This section determines the pressure at which the volume per atom of BaSc2TiO6 (R32) reaches 12.5 Å³, within 0.1 Å³. The question is answered by calculations with PBE in Quantum ESPRESSO. For this purpose, computations are limited to the values 0, 2.5, 5 and 10 GPa.

The first run, at 0 GPa, gives 13.5 Å³. The result so far is too high. The relation that pressure lowers the volume per atom determines the side on which the search continues, and the calculation at 2.5 GPa yields 13.2 Å³. A linear estimate based on the last two results places the target near 8.3 GPa. The run is therefore made at 10 GPa, the closest available setting, and yields 12.5 Å³. This agrees with the target within the tolerance, so no further calculation is required.